**Finding the biaxial strain in the (001) plane that gives GeSe (Pnma) a chosen density**

For GeSe (Pnma), the density depends on the biaxial strain in the (001) plane. The search seeks a density of 5.235 g/cm³, within 0.010 g/cm³. The calculations use VASP with r2SCAN+rVV10. Calculations are available only at -3, -1.5, 0, +1.5 and +3 %.

The search starts at 0 %. This gives 5.308 g/cm³.
The last result was too high. In general, stretching a crystal usually lowers its density. This led to +1.5 % as the next setting, with a result of 5.241 g/cm³.
This is within the tolerance, and the search ended.